Which of 11 crystals that contain tin has a minimum direct gap of 3.4 eV, within 0.1 eV? The minimum direct gap is calculated for one candidate at a time with LDA (VWN) in FLEUR MaX-R8.1. All calculations start from structures relaxed with r2SCAN.

The mean atomic mass of each candidate is listed below. These values are already known.

| candidate | structure | mean atomic mass (u) |
|---|---|---|
| Hf3SnO8 | Cmmm | 65.18 |
| Sr2ZrSnO6 | I4/m | 48.12 |
| SnO2 | rutile | 50.24 |
| Si3SnO8 | C2/m | 27.58 |
| KSnI3 | cubic perovskite | 107.70 |
| HfSnPb2O6 | P4mm | 80.76 |
| CsSnI3 | cubic perovskite | 126.46 |
| ZnIn2SnO6 | R3 | 50.97 |
| Hf2SnO6 | P-3m1 | 63.52 |
| Sr2ZrSnO6 | Fm-3m | 48.12 |
| ZrSnO3 | P4mm | 51.59 |

Earlier results for crystals that contain tin show that a higher mean atomic mass mostly goes with a smaller minimum direct gap. This guides the choice among the candidates.

The first calculation, for CsSnI3, gives 0.4 eV. The result is below the target, so a crystal with a lower mean atomic mass comes next. This is Hf3SnO8, with 65.18 u. Its result is 1.9 eV. The value is too low. So the next pick is Si3SnO8, whose mean atomic mass is lower, at 27.58 u. It gives 3.4 eV. This crystal matches the target. The search ends after three runs.